We want the pressure at which HfSnSO2 (P4/mmm) has a band gap of 0.90 eV, within 0.01 eV. The calculations for this are done with r2SCAN in GPAW 26.7.0. One practical point before we go on: calculations can be done only at 0, 2, 4 and 6 GPa.

We start at 0 GPa and get 0.95 eV.

Here is what we know so far: the first run used the end of the range, and its value is too high. The remaining settings all lie on one side of it. Trying 2 GPa next, we get 0.90 eV.

That is close enough to the target of 0.90 eV, so the search stops here after two runs.